Setting the volume per atom of RuBiO3 (R3c) by adjusting the strain along [0001] under uniaxial stress

Aim: find the strain along [0001] under uniaxial stress at which RuBiO3 (R3c) has a volume per atom of 11.94 Å³, within 0.01 Å³, using PBEsol in VASP 6.6.1. Settings are limited to -1.2, 0, +1.2 and +2.4 %.

The first run, at 0 %, gives 11.79 Å³. Because stretching a crystal usually gives it more volume, a value that is too low points to +1.2 % as the next setting. It gives 11.86 Å³. The linear estimate from the last two runs is about +2.6 %, so the next run is at +2.4 %, the nearest setting: 11.94 Å³. That is close enough to the target of 11.94 Å³, and the search stops after three runs.